The target is a density of 11.129 g/cm³ for FeNi6Pt (P4/mmm), with a tolerance of 0.010 g/cm³. The setting varied is the biaxial strain in the (110) plane. Each run uses PBEsol in VASP 6.6.1. The set of possible settings was limited to -1, -0.5, 0, +0.5 and +1 %.

A first calculation at 0 % returns 11.240 g/cm³.

The value obtained so far is too high. Since stretching a crystal usually lowers its density, the search moves to +1 %. This run gives 11.093 g/cm³.

The results at 0 % and +1 % bracket the target. So +0.5 %, which lies in between, is tried next. The result is 11.167 g/cm³.

No setting meets the target of 11.129 g/cm³. The neighbouring settings +0.5 % and +1 % give results on either side of it, but neither lies within the tolerance. The closer of the two is +1 %, with 11.093 g/cm³. A straight line between the two results reaches the target at about +0.76 %.